To find which of 12 crystals that contain potassium has a mean nearest-neighbour distance of 2.067 Å within 0.040 Å, I calculated the mean nearest-neighbour distance for one candidate at a time with MACE-MPA-0 in MACE. For each candidate the mean atomic mass is already available:

```
candidate          structure  mean atomic mass (u)
K3Ag3Bi2               P-6m2                   107
KLaTiO4               P4/nmm                    41
K4HgP2                  R-3m                    60
K2RuBr3Cl3               R3m                    58
KI                 CsCl type                    83
KSrZrNbO6              F-43m                    41
K2La2Sb2O               Imm2                    88
KTaO3       cubic perovskite                    54
KLaHfSnO6              F-43m                    57
KCdSb                 P4/nmm                    91
KYCr2O6                P-6m2                    33
KInO2                   R-3m                    46
```

A rule of thumb from earlier work on crystals that contain potassium: where the mean atomic mass is higher, the mean nearest-neighbour distance is mostly larger. This guides the choice here. The first candidate is K2RuBr3Cl3, and its mean nearest-neighbour distance comes out at 2.690 Å. We are above the target, so I chose KYCr2O6, which has a lower mean atomic mass (33 u). The calculation gives 2.080 Å. So this crystal is the one, found after two runs.